The share of V replaced by Cr at which V (bcc) reaches a target density of states near the Fermi level

For V (bcc), we search for the share of V replaced by Cr at which the density of states near the Fermi level equals 0.765 states/eV per atom within 0.060 states/eV per atom. All runs use SCAN in VASP 6.6.1. Only 0, 25, 50 and 75 % are available as settings for the runs.

We start at 75 % and obtain 0.561 states/eV per atom.

Since the first run sits at the end of the range and falls short, the next step goes the only way left. We try 50 % and obtain 0.883 states/eV per atom. The target 0.765 states/eV per atom lies between the results for 50 % and 75 %, which are neighbouring settings, but neither result falls within the tolerance. The closest is 50 %, with 0.883 states/eV per atom. A straight line between the two results reaches the target at about 59 %.